**The biaxial strain in the (010) plane at which ZrTiN2 (Cmmm) reaches a chosen strain normal to the plane**

For ZrTiN2 (Cmmm), the aim was to find the biaxial strain in the (010) plane at which the strain normal to the plane reaches -0.636 %, to within 0.070 %. The calculations were made with r2SCAN in VASP 6.6.1. As it stands, we can compute results at -1, -0.5, +0.5 and +1 % and at no other settings.

The starting point was -0.5 %, where the result was 0.338 %. It is known that a crystal that is stretched in a plane usually gets thinner across it. As the value was too high, the next run used +0.5 %, and the result was -0.322 %. Drawing a straight line through the last two results, one arrives at about +0.98 %. The closest setting available is +1 %, and it gave -0.645 %. With this result the target is met within the tolerance, after three runs.